## Finding the biaxial strain in the (11-20) plane at which Zr5HfN6 (P-6m2) reaches a target in-plane stress

We want the biaxial strain in the (11-20) plane at which Zr5HfN6 (P-6m2) has an in-plane stress of 11.329 GPa. A tolerance of 1.000 GPa is allowed. The runs use PBE in VASP 6.6.1. Only -2.4, -1.2, +1.2 and +2.4 % can be used as settings.

Starting at -1.2 % gives -6.862 GPa. So far the value is too low. Physics helps here: more stretching needs more tensile stress. The next run therefore uses +2.4 % and gives 11.950 GPa. At +2.4 % we get 11.950 GPa. This is within the tolerance, so the search ends here after two runs.